### Screening of crystals of two elements by mean nearest-neighbour distance

One candidate at a time, PET-MAD-S 1.6+D3(BJ) calculations in UPET 0.3.1 are used to find which of 13 crystals of two elements reaches a mean nearest-neighbour distance of 1.9977 Å, to within 0.0500 Å. Known mean atomic masses of the candidates:

\begin{tabular}{lrr}
\hline
candidate & structure & mean atomic mass (u) \\
\hline
AuBr & I4\_1/amd & 138 \\
Sn3N4 & P31c & 59 \\
NaSb & P2\_1/c & 72 \\
GaAs & wurtzite & 72 \\
AlN & rock salt & 20 \\
BSe & P-3m1 & 45 \\
CdBr2 & fluorite & 91 \\
LiCl & wurtzite & 21 \\
CO2 & Pnma & 15 \\
BaCl2 & fluorite & 69 \\
NbAs & I4\_1md & 84 \\
CsBr & CsCl type & 106 \\
Si3N4 & Fd-3m & 20 \\
\hline
\end{tabular}

Previous results show that, for crystals of two elements, the mean atomic masses and mean nearest-neighbour distances mostly rise together: a higher mean atomic mass goes with a larger mean nearest-neighbour distance. The choice was made accordingly.

1. CdBr2 is calculated first: 2.9811 Å.
2. Since the result is too high, BSe follows, its mean atomic mass being lower at 45 u. It gives 1.8830 Å.
3. Linear estimate: mean atomic mass about 50 u. The closest remaining candidate is Sn3N4, at 59 u. Result: 2.0281 Å.

This result meets the target of 1.9977 Å, so the crystal sought has been found, after three runs.